At which pressure does the volume per atom of CoNiRuSi6 (I4mm) reach 13.40 Å³, within 0.03 Å³? Calculations with PET-OMat-S in UPET 0.3.1 answer this. The choice of setting is limited to 0, 1.5, 3, 4.5 and 6 GPa.

The calculation at 0 GPa comes first. It gives 13.79 Å³. The result is too high. Recall that pressure lowers the volume per atom. We therefore try 1.5 GPa and get 13.65 Å³.

The last two runs give a straight line. It reaches the target at about 4.2 GPa. We run at 4.5 GPa, the nearest setting, and get 13.40 Å³. The result is close enough to 13.40 Å³. The search ends after three runs.